Searching among crystals that contain niobium for a given band gap

Which of 11 crystals that contain niobium has a band gap of 0.598 eV, within 0.100 eV? To answer this, we calculate the band gap of one candidate after another with G0W0@PBE in VASP 6.6.1. The structures on which these results rest had been relaxed with r2SCAN beforehand. Each candidate's mean atomic mass is known already, and the table below lists it.

| candidate | structure | mean atomic mass (u) |
|---|---|---|
| Ta3NbN4 | C2 | 86.47 |
| ScNbO4 | P2/c | 33.64 |
| YNbO4 | P2_1 | 40.97 |
| Nb2O5 | I4/mmm | 37.97 |
| KNbO3 | P4mm | 36.00 |
| ScNbPb2O6 | P4/mmm | 64.83 |
| NbFeSb | half-Heusler | 90.17 |
| NaSrHfNbO6 | F-43m | 47.80 |
| NaNbO3 | cubic perovskite | 32.78 |
| TaNb3N4 | C2 | 64.46 |
| Rb2NbVO6 | Fm-3m | 41.08 |

Earlier results for crystals that contain niobium show that those with a higher mean atomic mass mostly have a smaller band gap. This guides the choice of the next candidate. Starting with NaSrHfNbO6, we obtain 3.847 eV. The result exceeds the target. We therefore turn to NbFeSb, whose mean atomic mass is higher at 90.17 u, and obtain 0.306 eV. Joining the last two results by a straight line, we expect the target at a mean atomic mass of roughly 86.68 u. Among the candidates left, Ta3NbN4 (86.47 u) is nearest, and its result is 0.694 eV. With 0.694 eV, Ta3NbN4 meets the target of 0.598 eV. The search required three runs.